For Ga2O3 (Ia-3), we searched for the pressure that brings the lattice parameter a to 9.08 Å, allowing a deviation of 0.02 Å, using PET-OMAD-S as implemented in UPET. Runs are available at 0, 5, 10 and 20 GPa and at no other settings.

Beginning at 0 GPa, we find 9.29 Å. The value so far is too high. Since pressure usually shortens the lattice parameters, the next run moved to 5 GPa, which gave 9.22 Å. The result moved toward the target without reaching it, so the next run goes further, to 10 GPa. It yields 9.15 Å. The last step went the right way but not far enough, so we continued to 20 GPa. This gives 9.03 Å. Between 10 GPa and 20 GPa, two neighbouring settings, the result passes through 9.08 Å, yet neither run is within the tolerance. We therefore report 20 GPa as the closest, at 9.03 Å, and note that linear interpolation gives about 15.8 GPa.